Among 8 crystals that contain aluminium, a crystal with a Young's modulus of 30.34 GPa is sought, within a tolerance of 4.00 GPa. Each candidate is calculated in turn, with PET-OMat-S in UPET 0.3.1. The candidates and their formation energy, as obtained in earlier calculations, are as follows.

<table>
<tr><th>candidate</th><th>structure</th><th>formation energy (eV/atom)</th></tr>
<tr><td>AlGa3Sb2P2</td><td>I2_12_12_1</td><td>-0.24</td></tr>
<tr><td>Mg6Zn2AlN</td><td>P4/mmm</td><td>0.18</td></tr>
<tr><td>Al2In7Ni6</td><td>R3</td><td>-0.22</td></tr>
<tr><td>AlHgSbS</td><td>R3m</td><td>-0.26</td></tr>
<tr><td>Al2CuAsS2</td><td>I-4m2</td><td>-0.67</td></tr>
<tr><td>Al2Ga3SbAs4</td><td>R3m</td><td>-0.33</td></tr>
<tr><td>Al3In5Te8</td><td>C2</td><td>-0.30</td></tr>
<tr><td>TaMnAlRh</td><td>F-43m</td><td>-0.57</td></tr>
</table>

In earlier work on crystals that contain aluminium, crystals with a higher formation energy have mostly shown a lower Young's modulus. The next candidate is chosen with this in mind.

1. For AlHgSbS, the first candidate, the calculation gave 55.35 GPa.
2. Too high. Following the rule of thumb, Al2In7Ni6 was chosen next for its higher formation energy of -0.22 eV/atom, and it gave 126.83 GPa.
3. Against expectation, Al2In7Ni6 gave a result further from the target. The formation energy does not account for everything, and the search goes on. As the value is too high, the search moved to a higher formation energy, choosing Mg6Zn2AlN (0.18 eV/atom). The calculation gave 27.71 GPa.

The result matches the target of 30.34 GPa, so this is the crystal that was looked for. The search took three runs.